Among 15 crystals that contain indium, a crystal is sought whose formation energy lies within 0.0300 eV/atom of -0.1845 eV/atom. The formation energy is obtained candidate by candidate from PBEsol calculations in VASP. Earlier calculations give the following values of the mean nearest-neighbour distance for the candidates.

```
candidate           mean nearest-neighbour distance (Å)
Zr2InSi (P6_3/mmc)                                 2.72
Ga2In3AsN4 (Imm2)                                  2.10
Sc2AlIn3N6 (C2/m)                                  2.18
Al2Ga3InAs6 (P31m)                                 2.47
In2AuSn2Sb (R3m)                                   2.90
Ga3In3SbAs2P3 (Cm)                                 2.48
HfIn (Pnma)                                        2.83
In2AgAuO4 (P-6m2)                                  2.08
In6BAs2P5 (I4mm)                                   2.48
InNiCuSn (F-43m)                                   2.81
GaIn3Se4 (I422)                                    2.79
Ga4InP5 (I-4)                                      2.37
TiInFeCo (F-43m)                                   2.59
GaInTeS2 (Cc)                                      2.39
LuMgZn3In3 (P-4m2)                                 2.95
```

Earlier results for crystals that contain indium show that those with a larger mean nearest-neighbour distance mostly have a higher formation energy, and this guides the choice of candidates.

The search started from TiInFeCo, for which the calculated formation energy is -0.2280 eV/atom. As the value is too low, the search moved to a larger mean nearest-neighbour distance, taking Zr2InSi (2.72 Å). The outcome was -0.4633 eV/atom. The result for Zr2InSi did not follow the rule of thumb and moved away from the target. The mean nearest-neighbour distance is therefore not the sole determinant, and the search continues. Since the value falls short of the target, the next candidate was chosen with a larger mean nearest-neighbour distance. This is LuMgZn3In3, at 2.95 Å, and the result was -0.1592 eV/atom. The result matches the target of -0.1845 eV/atom, so this is the crystal that was looked for.